Finding the strain along [0001] under uniaxial stress that gives GaInAsP (P3m1) a chosen band gap

This example asks at which strain along [0001] under uniaxial stress the band gap of GaInAsP (P3m1) equals 0.48 eV, to within 0.01 eV. We answer it by calculations in GPAW with SCAN. The crystal structures were relaxed beforehand with PBEsol, a different method from the one used for these values. Calculations are available only at the following settings: 0, +0.75, +1.5 and +2.25 %.

A first run at 0 % yields 0.62 eV. Since the first run already sat at one end of the range of settings and its value was too high, the remaining candidates all lie on one side of it. Of these, +0.75 % comes next, and it gives 0.58 eV. A linear estimate from the last two runs puts the target at about +2.62 %. The nearest setting we can use is +2.25 %, and it gives 0.49 eV. At +2.25 % we obtain 0.49 eV, which meets the target. In total the search needed three runs.